The target is a mean nearest-neighbour distance of 2.5200 Å for NiAuPdSn (P3m1), with a tolerance of 0.0010 Å. We vary the biaxial strain in the (11-20) plane and calculate each setting with PBEsol in GPAW 26.7.0. Keep in mind that calculations can be run only at -2.4, -1.2, 0, +1.2 and +2.4 %, so the answer has to be one of these settings.

At 0 %, the first calculation gives 2.5101 Å. The result so far is too low, and stretching a crystal usually moves its atoms apart. On that basis the search continues with +2.4 %, which returns 2.5226 Å. Since the results at 0 % and +2.4 % bracket the target, the next run is at +1.2 %, between the two. This gives 2.5158 Å. No setting reaches the target of 2.5200 Å within the tolerance. The neighbouring settings +1.2 % and +2.4 % give results on either side of it, but neither is close enough. The closest is +2.4 %, with 2.5226 Å. A straight line between the two results reaches the target at about +1.9 %.